Which of 11 crystals of two elements has a band gap of 1.85 eV, within 0.10 eV? Candidates are calculated one at a time with HSE06 in the unnamed code. Geometries were relaxed with r2SCAN+D3(BJ) in a preceding step. Known mean atomic mass for all candidates:

| candidate | mean atomic mass (u) |
|---|---|
| PtS2 (P6_3/mmc) | 86.40 |
| PtS2 (CdI2 type) | 86.40 |
| BiI (rock salt) | 167.94 |
| NbBr5 (I4/m) | 82.07 |
| NbH5 (I4/m) | 16.32 |
| BiI (P6_3/mmc) | 167.94 |
| NbCl5 (I4/m) | 45.03 |
| NbF5 (I4/m) | 31.32 |
| InTe (P6_3/mmc) | 121.21 |
| BiI (zinc blende) | 167.94 |
| BiBr (C2/m) | 144.44 |

In earlier results on crystals of two elements, mean atomic masses and band gaps mostly move in opposite directions, a higher mean atomic mass going with a smaller band gap. The search relies on this. The search starts with BiI (zinc blende), whose band gap comes out as 0.00 eV. Too low. A candidate with a lower mean atomic mass is next, InTe (121.21 u), which gives 1.03 eV. From a straight line through the last two runs, the target lies near a mean atomic mass of 84.01 u. NbBr5 (82.07 u) is nearest among the rest and gives 1.89 eV. The search stops here, since this crystal matches 1.85 eV.